# Tuning the biaxial strain in the (100) plane to reach a chosen volume per atom for Zn3Pt10Sn3 (Amm2)

The exercise asked at which biaxial strain in the (100) plane the volume per atom of Zn3Pt10Sn3 (Amm2) reached 15.82 Å³, within 0.03 Å³. Calculations with PBEsol in VASP were used to answer it. The available settings were -2.4, -1.2, 0, +1.2 and +2.4 %, and no calculations were made between or beyond them.

At +2.4 %, the first calculation gave 15.91 Å³. At this stage the value was too high. It is known that stretching a crystal usually gives it more volume. The search therefore continued with 0 %, and the result was 15.67 Å³. A straight line through the last two runs reached the target at about +1.5 %. The nearest available setting was +1.2 %, which gave 15.80 Å³. This fell within the tolerance, so the search was complete after three runs.